The aim was to find the pressure at which the mean nearest-neighbour distance of Zr2Ni (I4/mcm) reached 2.702 Å, within 0.002 Å. Calculations with r2SCAN in the unnamed plane-wave code were used. Runs were possible only at 0, 1.5, 3 and 6 GPa.

At 6 GPa, the first run gave 2.666 Å. The value so far was too low. Since pressure usually brings the atoms closer together, the next run used 1.5 GPa, which gave 2.697 Å. The last step went the right way but not far enough, so the next run was at 0 GPa. It gave 2.708 Å. Results for the neighbouring settings 0 GPa and 1.5 GPa fell on either side of 2.702 Å, both outside the tolerance, so no setting was found. Interpolating linearly gave about 0.8 GPa. The closest run was 1.5 GPa, with 2.697 Å.